Here we want to know what strain along [11-20] under uniaxial stress brings the density of Cu2AuI3 (P3m1) to 6.844 g/cm³, within a tolerance of 0.005 g/cm³. Each step is a calculation with PBEsol using GPAW. You cannot pick any value you like here. Runs are possible at -2.4, -1.2, 0, +1.2 and +2.4 %, and at no other settings.

Our first try is at 0 %, and it gives 6.817 g/cm³. So far the value is too low. Since stretching a crystal usually lowers its density, the next setting should lie on the side this points to, so we try -1.2 %. It gives 6.842 g/cm³. Here the result matches the target of 6.844 g/cm³ within the tolerance, and the search ends.